### The share of Hf replaced by Re required for a target lattice parameter a of HfSeS (single layer)

The task is to find the share of Hf replaced by Re at which HfSeS (single layer) has a lattice parameter a of 3.439 Å, within 0.020 Å, using PBE in CP2K 2026.2. Calculations are available only at the following settings: 0, 33.3, 66.7 and 100 %.

A first run is made at 0 %. It gives 3.588 Å.

A value that is too high at an extreme setting leaves one direction open. The search moves to 33.3 %, which gives 3.442 Å. This is within the tolerance, which ends the search after two runs.